The aim was to find the pressure at which the lattice parameter a of TaAl2Ni (I4/mmm) reached 3.8299 Å, within 0.0020 Å. This was done with PBEsol calculations in VASP. Only the settings 0, 1.5, 3, 4.5 and 6 GPa were available for the runs.

The search began at 0 GPa, which gave 3.8508 Å. The result up to this point had been too high. As pressure usually shortens the lattice parameters, 3 GPa lay on the side that should correct this, and it gave 3.8285 Å. The result lay within the tolerance of the target, so the search for 3.8299 Å was complete after two runs.